Which of 14 crystals of three elements has a maximum atomic spin moment of 2.454 μB, within 0.200 μB? We calculate the maximum atomic spin moment with HSE06 in the unnamed code, one candidate at a time.

For each candidate we already have the mean nearest-neighbour distance from previous calculations:

| candidate | structure | mean nearest-neighbour distance (Å) |
|---|---|---|
| NiAuO2 | R-3m | 1.99 |
| Al2CoPd6 | Cm | 2.55 |
| MnRu5Sn6 | C2/m | 2.68 |
| La2MoO2 | I4/mmm | 2.65 |
| NbVO4 | Pmn2_1 | 1.89 |
| NiRuGe | P4/nmm | 2.40 |
| RePbF6 | R-3m | 2.05 |
| Fe2CoGe | F-43m | 2.51 |
| VSnO4 | Cmmm | 1.94 |
| Gd2BiO2 | I4/mmm | 2.52 |
| Fe2PtPb | F-43m | 2.76 |
| NiCuO2 | R-3m | 1.84 |
| GdGaO3 | C2/m | 2.02 |
| MgVO2 | C2/m | 2.09 |

For crystals of three elements, a larger mean nearest-neighbour distance has mostly gone together with a larger maximum atomic spin moment in earlier results, and this helps us decide which candidate to try. We begin with NiRuGe. Its maximum atomic spin moment comes out as 1.339 μB. The value lies below the target. We therefore choose a crystal with a larger mean nearest-neighbour distance, namely Al2CoPd6 (2.55 Å), which gives 2.562 μB. With a result this close to 2.454 μB, this crystal is the answer, found after two runs.